### Finding the thickness of a film with (11-20) faces that gives Li2HCl (R-3m) a desired minimum direct gap

For Li2HCl (R-3m), the thickness of a film with (11-20) faces is sought at which its minimum direct gap comes to 3.87 eV, within 0.02 eV, by means of PW91 calculations performed with GPAW. The crystal structures used in these calculations had previously been relaxed with PBEsol. Calculations are available only at 5, 8.3, 11.6 and 15 Å, so the answer can be given only in terms of these settings.

The first setting tried is 8.3 Å, which gives 3.60 eV. This value is below the target, and to find out which way to proceed a second run is made at 5 Å, which gives 3.39 eV. Turning back, since the last step went the wrong way, the next run at 15 Å gives 3.86 eV. No further calculation is required, as this result already lies within the tolerance.